The task is to find, among 9 films with (001) faces that contain silver, one whose surface energy is 0.9 J/m² to within 0.1 J/m². Each candidate is calculated in turn with PBE in Quantum ESPRESSO.

Before the search, we gather the mean nearest-neighbour distance of each candidate from earlier calculations into a table.

| candidate | crystal structure | film | mean nearest-neighbour distance (Å) |
|---|---|---|---|
| Zr2Ag(001) | I4/mmm | 12.1 Å | 3.01 |
| Ti2Ag(001) | I4/mmm | 12.1 Å | 2.86 |
| CsAgCl2(001) | Cmcm | 11.6 Å | 2.81 |
| BaAg2SnS4(001) | I222 | 12.5 Å | 2.54 |
| CuAgSn(001) | I4/mmm | 19.2 Å | 2.75 |
| Al3Ag(001) | C2/m | 5.0 Å | 2.65 |
| AgCl(001) | rock salt | 8.4 Å | 2.78 |
| LiAg(001) | I4_1/amd | 4.5 Å | 2.80 |
| Ca2Ag7(001) | Cmcm | 7.1 Å | 2.94 |

Earlier calculations on films with (001) faces that contain silver show that the surface energy mostly increases with the mean nearest-neighbour distance. This rule, which we apply only to films with (001) faces that contain silver, guides the choice.

1. A calculation for CsAgCl2(001) comes first and yields 0.1 J/m².
2. Since the value is too low, we look for a larger mean nearest-neighbour distance. Ca2Ag7(001), at 2.94 Å, gives 0.7 J/m².
3. A straight line through the last two results puts the target at a mean nearest-neighbour distance of about 2.98 Å. Of the remaining crystals, Zr2Ag(001) comes nearest (3.01 Å), and it gives 2.3 J/m².

At this point the search stops without a match. From the results so far and the rule that guided the search, the crystal we want should have a mean nearest-neighbour distance between 2.94 Å and 3.01 Å, yet none of the untried candidates falls in that range. The closest result came from Ca2Ag7(001), with 0.7 J/m².